### Search among crystals that contain molybdenum for a target longitudinal speed of sound

Among 12 crystals that contain molybdenum, a longitudinal speed of sound of 8.3 km/s, within 0.1 km/s, is sought. Each candidate is calculated in turn with PET-MAD-S 1.6 in UPET. For all candidates the mean atomic mass is known and listed below.

| candidate | mean atomic mass (u) |
|---|---|
| HfMo2N3 (P-6m2) | 69 |
| Ru3Mo3P2 (Pm) | 82 |
| TiMoN2 (Pmm2) | 43 |
| TaWMoSi6 (Fmm2) | 70 |
| HfTiMo2N4 (P2/m) | 59 |
| WMo (CsCl type) | 140 |
| WMoSi2Ge2 (P4mm) | 80 |
| W6Mo (C2/m) | 171 |
| TaWMo2 (P2/m) | 139 |
| Ti4Ta2WMoSi8 (Amm2) | 66 |
| MoAsP (Cm) | 67 |
| MoB2 (P6_3/mmc) | 39 |

The choice is guided by earlier results for crystals that contain molybdenum: a higher mean atomic mass usually comes with a lower longitudinal speed of sound.

First candidate: WMo. Its longitudinal speed of sound comes out as 4.9 km/s. The result lies below the target, so MoB2 is tried next, as its mean atomic mass is lower (39 u). It gives 8.5 km/s. Following a linear estimate, the target should lie at a mean atomic mass of about 45 u. No remaining crystal is closer to this than TiMoN2, at 43 u. Its result is 8.3 km/s. The result is within the tolerance. This crystal is the one sought, found after three runs.